# Crystals of space group R3: which one has the wanted volume per atom

Which of 13 crystals of space group R3 has a volume per atom of 9.63 Å³, within 0.50 Å³? Candidates are calculated one at a time with SevenNet-0 using SevenNet.

The mean atomic masses of all candidates are known in advance. They are shown below.

```
candidate	mean atomic mass (u)
Pd4SeS7	60.8
LaScIn2O6	51.0
LiNb2HO6	29.0
HfZn2SnO6	52.4
Sc2RuBiO6	49.6
CsTlPb2F6	86.6
Al2Se3	58.2
Al3BiO6	38.6
CdCuSn2O6	50.9
LiInSn2O6	45.5
LuAl3O6	35.2
Si14GeSn	36.5
AlIn3O6	46.7
```

Among crystals of space group R3, a higher mean atomic mass usually goes with a larger volume per atom. The search uses this to pick the next candidate. First, Si14GeSn is calculated. It gives 19.60 Å³. The result is above the target. The next candidate should have a lower mean atomic mass. That is LiNb2HO6, at 29.0 u, which gives 10.12 Å³. This matches the target of 9.63 Å³ within the tolerance. The search ends with this crystal.